The aim is to find, among 11 crystals of three elements, a crystal whose band gap is 3.765 eV to within 0.200 eV. The band gap was computed with G0W0@PBE in VASP, one candidate at a time. The crystal structures used here had been relaxed beforehand with r2SCAN. The mean atomic mass of every candidate is known in advance and is listed below.

| candidate | mean atomic mass (u) |
|---|---|
| BiOF (R-3m) | 81.3 |
| KMgF3 (cubic perovskite) | 24.1 |
| SnSiO4 (Pmmm) | 35.1 |
| BaCu2S2 (I4/mmm) | 65.7 |
| Pb2TeSe (P4/mmm) | 155.2 |
| Pb2TeO5 (C2/m) | 77.7 |
| Al2AsP (P3m1) | 40.0 |
| ZrWO5 (Pm) | 50.7 |
| ScAlO3 (R3m) | 24.0 |
| Zn2CdO3 (I-4m2) | 48.5 |
| Y2Si2O7 (C2/m) | 31.5 |

The choice is guided by earlier results for crystals of three elements: those with a higher mean atomic mass mostly have a smaller band gap.

Starting with ScAlO3, we obtain a band gap of 4.762 eV. This is too high, so the next candidate should have a higher mean atomic mass. We chose SnSiO4, with a mean atomic mass of 35.1 u, which gives 3.818 eV. The search is complete: this is the crystal being looked for.